**Identification of a crystal with a specified band gap among crystals that contain aluminium**

The aim is to identify which of 9 crystals that contain aluminium has a band gap of 5.27 eV, within 0.10 eV. The band gap is calculated for one candidate at a time with revTPSS in VASP. The crystal structures used here had previously been relaxed with HSE06. The mean atomic mass is known for all candidates, as shown in the table.

| candidate | structure | mean atomic mass (u) |
|---|---|---|
| Ba2Al3GaO8 | P3 | 39.52 |
| CaAl2O4 | P2_1/m | 22.58 |
| Ba2ScAl3O8 | P3 | 37.75 |
| Ba2Al3FeO8 | P3 | 38.53 |
| Al2B4Sb2As3P | Cm | 49.71 |
| LaAlCu2O4 | C2/m | 44.62 |
| AlB2SbAs2 | P3m1 | 53.37 |
| LaAlAg2O4 | C2/m | 55.70 |
| Al2B4Sb2AsP3 | Cm | 42.38 |

The choice of candidates is guided by earlier results for crystals that contain aluminium, in which a higher mean atomic mass mostly goes with a smaller band gap.

1. A first calculation for AlB2SbAs2 gave a band gap of 0.36 eV.
2. As the last result is too low, CaAl2O4, with a lower mean atomic mass (22.58 u), was calculated next and gave 5.25 eV.

This crystal reproduces 5.27 eV within the tolerance and is therefore the one that was looked for.